One candidate at a time, the minimum direct gap of 14 crystals of four elements is calculated with r2SCAN+D3(BJ) in the unnamed plane-wave code until one lies within 0.10 eV of 0.46 eV. Already known for all candidates, the mean atomic mass is listed below.

```
candidate    structure  mean atomic mass (u)
CaMgH4O4          C2/m                  13.2
Bi2Sb2Te3S3         Pm                 114.0
Mg2SiGeN4          I-4                  25.7
NaZr2HO5            Cm                  31.8
GaCuW2O8            P2                  52.4
In4Te2SeS         P3m1                 103.2
BaCaZr2O6         Cmmm                  45.6
ZrHf2GeO8          R3m                  54.1
Zn4Te2SeS         P3m1                  78.5
KHf2BiO6          C2/m                  70.1
In4TeSeS2           Cm                  91.2
ZrSn2Se2S4        C2/m                  68.3
Zn2GeSnAs4         I-4                  77.7
Sc2GaInO6           R3                  37.0
```

Guiding the choice is a trend seen in earlier results for crystals of four elements, where a higher mean atomic mass mostly goes with a smaller minimum direct gap.

The first candidate is CaMgH4O4, with a minimum direct gap of 4.87 eV. This is too high, so a crystal with a higher mean atomic mass is next: Zn4Te2SeS, with 78.5 u. It gives 0.99 eV. Drawing a straight line through the two latest results gives a mean atomic mass of about 87.4 u. Among the remaining crystals, In4TeSeS2 (91.2 u) is nearest, with a result of 1.01 eV. This does not follow the rule of thumb: In4TeSeS2 lies further from the target than before, so more than the mean atomic mass is involved. The search continues. With the result too high, In4Te2SeS is chosen for its higher mean atomic mass of 103.2 u. It yields 0.46 eV. The target of 0.46 eV is met by In4Te2SeS, at 0.46 eV, after four runs.